Which of these 10 crystals of space group Pm-3m that contain fluorine has a Debye temperature of 188 K, give or take 10 K? We work through them one by one with PBEsol runs in Quantum ESPRESSO. The mean atomic mass of each candidate is already known:

| candidate | mean atomic mass (u) |
|---|---|
| KNa3F4 | 23.0 |
| Sn3PbF8 | 59.6 |
| Ba3PbF8 | 64.3 |
| K4BrF3 | 36.7 |
| Na4H3F | 14.2 |
| Rb4Cl3F | 58.4 |
| KLi3F4 | 17.0 |
| RbK3F4 | 34.8 |
| K4Cl3F | 35.2 |
| Cs3NaF4 | 62.2 |

In earlier results for crystals of space group Pm-3m that contain fluorine, those with a higher mean atomic mass mostly showed a lower Debye temperature. So we lean on the mean atomic mass when choosing. RbK3F4 goes first and gives 296 K. The last result is above the target, so the search moves to a higher mean atomic mass. Rb4Cl3F, with 58.4 u, gives 182 K. Rb4Cl3F meets the target with 182 K, after two runs.